To find a crystal among 12 crystals that contain gallium whose formation energy equals -0.9632 eV/atom within 0.0600 eV/atom, we calculated the formation energy candidate by candidate using PBEsol in SIESTA 5.4.2.

Values of the mean nearest-neighbour distance for all candidates are available from earlier calculations and are listed below.

| candidate | mean nearest-neighbour distance (Å) |
|---|---|
| ScGaInN3 (Cm) | 2.04 |
| GaCd2AuO4 (Aem2) | 2.01 |
| GaIn3As4 (Pm) | 2.57 |
| AlGaO3 (R3c) | 1.89 |
| Al3GaTe2S4 (Cm) | 2.35 |
| GaInO3 (Cm) | 1.96 |
| GaAgSO (P3m1) | 2.16 |
| Al3Ga3Sb5P (P3m1) | 2.59 |
| AlGaIn2SbAs3 (Cm) | 2.56 |
| ZnGa3N4 (P-43m) | 1.95 |
| InGaZnO4 (Imma) | 2.03 |
| LiGaSnS4 (I-4) | 2.34 |

The choice of candidates was guided by earlier results for crystals that contain gallium, in which a larger mean nearest-neighbour distance mostly goes together with a higher formation energy.

1. For the first candidate, InGaZnO4, we obtain a formation energy of -1.7329 eV/atom.
2. As the value lies below the target, the search continued with LiGaSnS4, which has a larger mean nearest-neighbour distance of 2.34 Å and gives -0.7721 eV/atom.
3. The value exceeds the target, and we therefore selected GaAgSO, whose mean nearest-neighbour distance of 2.16 Å is smaller. Its calculation gives -0.5769 eV/atom.
4. The result for GaAgSO did not follow the expected trend and moved away from the target, a reminder that the mean nearest-neighbour distance is not all that matters. The search went on from there. As the value lies above the target, the search continued with ScGaInN3, which has a smaller mean nearest-neighbour distance of 2.04 Å and gives -0.9227 eV/atom.

This result, -0.9227 eV/atom for ScGaInN3, meets the target of -0.9632 eV/atom after four runs.